## Reaching a set Fermi velocity in TaRu3 (Cu3Au type) by changing the strain along [110] under uniaxial stress

For TaRu3 (Cu3Au type), which strain along [110] under uniaxial stress brings the Fermi velocity to 4.742 ×10⁵ m/s, within 0.004 ×10⁵ m/s? We calculate it with LDA (VWN), using FLEUR MaX-R8.1. Before these calculations, the structures had been relaxed with r2SCAN. Only 0, +0.5, +1 and +1.5 % are possible settings for a run here.

At 0 % the result is 4.796 ×10⁵ m/s. The first run used an end of the available range and gave a value above the target. Only settings on one side remain, so +1 % is run next. It gives 4.742 ×10⁵ m/s. This is close enough to 4.742 ×10⁵ m/s, within the tolerance. The search ends after two runs.